To locate the pressure that brings the mean nearest-neighbour distance of KBiO2 (R-3m) to 2.4989 Å (tolerance 0.0030 Å), we carried out a series of PBE+D3 calculations with SIESTA. Calculations are available only at the following settings: 0, 2.5, 5 and 7.5 GPa.

The first setting, 0 GPa, gives a value of 2.5446 Å.

Because pressure usually brings the atoms closer together, a value that is too high indicates on which side the target lies. The next run was therefore made at 2.5 GPa and yielded 2.5202 Å.

A linear estimate from the last two results places the target near 4.7 GPa. At the closest available setting, 5 GPa, we obtain 2.4995 Å.

The tolerance is thus satisfied, and the search terminates after three runs.